## Finding the pressure at which TiN (rock salt) reaches a given Fermi velocity

The task is to determine at which pressure the Fermi velocity of TiN (rock salt) comes to 7.241 ×10⁵ m/s within 0.020 ×10⁵ m/s. Each run is a PBE calculation in Quantum ESPRESSO. Only the settings 0, 3, 6, 9 and 12 GPa are open to calculation, so the search proceeds over this list alone.

We begin at 0 GPa and obtain 7.007 ×10⁵ m/s. The first run sat at the very edge of the available settings, and its value came out too low. That leaves only one direction in which to move, so the next run uses 3 GPa. The result is 7.090 ×10⁵ m/s. Drawing a straight line through the last two results, we expect the target near 8.5 GPa. We therefore run at 9 GPa, the closest setting available, and obtain 7.248 ×10⁵ m/s. That is close enough to 7.241 ×10⁵ m/s to meet the tolerance, and the search is therefore finished.